The goal is a crystal with a band gap of 0.8 eV. A deviation of up to 0.1 eV is accepted. There are 11 crystals of space group Cm to choose from. We calculate them one by one with PBE in Quantum ESPRESSO. The crystal structures had been relaxed with PBEsol before these calculations.

Each candidate is listed below with its known mean atomic mass.

| candidate | mean atomic mass (u) |
|---|---|
| Ge2Bi2Te4Se | 128.07 |
| Sc4AlGaIn2N8 | 38.64 |
| MgSnO3 | 38.20 |
| TiSiSb2O | 67.09 |
| Hg4Pb4SeS7 | 120.91 |
| Sc2AlN3 | 26.49 |
| Ti3TaAl8 | 45.03 |
| YSc3InN5 | 40.86 |
| Ga2InN3 | 49.38 |
| Al2GaN3 | 27.62 |
| FeCoB | 41.86 |

The choice follows a trend seen in earlier results for crystals of space group Cm. Those with a higher mean atomic mass mostly have a smaller band gap. We start with FeCoB. The calculated band gap is 0.0 eV. The result is too low. We turn to a lower mean atomic mass and choose Sc2AlN3 (26.49 u). It yields 1.4 eV. A straight line through the last two results puts the target at a mean atomic mass of about 33.08 u. Of the crystals left, MgSnO3 comes nearest, with 38.20 u. It gives 1.8 eV. This result goes the wrong way. By the rule of thumb, MgSnO3 should have come closer. Clearly the mean atomic mass is not the only factor. The search continues. Since the result is too high, YSc3InN5 comes next. Its mean atomic mass of 40.86 u is higher. The calculation gives 0.8 eV. This is the crystal that was sought.